For Co3PtSi3Ge (Pm) we seek the biaxial strain in the (001) plane that brings its density of states at the Fermi level to 0.41 states/eV per atom, allowing a tolerance of 0.01 states/eV per atom. The calculations are run with PBE in the unnamed code. We are restricted to the settings -1.2, 0, +1.2 and +2.4 %, since runs are possible at these and at no others.

The opening run is made at 0 %, and it returns 0.32 states/eV per atom. This is too low, and a single run cannot tell us which way to go, so a second run is made at −1.2 %. It gives 0.29 states/eV per atom.

The direction was wrong, so +1.2 %, on the opposite side, comes next, giving 0.36 states/eV per atom. A linear estimate from the last two runs puts the target at roughly +2.9 %. The nearest setting we can use is +2.4 %, and there the result is 0.41 states/eV per atom. We are within the tolerance, so the search is complete.